**Tuning the minimum optical phonon frequency of AlB2 (P6/mmm) through the biaxial strain in the (0001) plane**

This search looks for the biaxial strain in the (0001) plane at which the minimum optical phonon frequency of AlB2 (P6/mmm) equals 342.0 cm⁻¹, with a tolerance of 2.0 cm⁻¹. The calculations are done with PBEsol in Quantum ESPRESSO 7.5. Results can be obtained at -4.5, -3, -1.5 and 0 %, but not at intermediate settings.

The first run, at 0 %, gives 297.3 cm⁻¹. A value too low at the extreme setting leaves settings on one side only. Of these, -3 % comes next. Its result is 327.1 cm⁻¹. A straight line through the last two runs reaches the target at about -4.5 %. The nearest available setting is -4.5 %, which gives 341.5 cm⁻¹. The target was 342.0 cm⁻¹. This result is within the tolerance, so no further run is needed.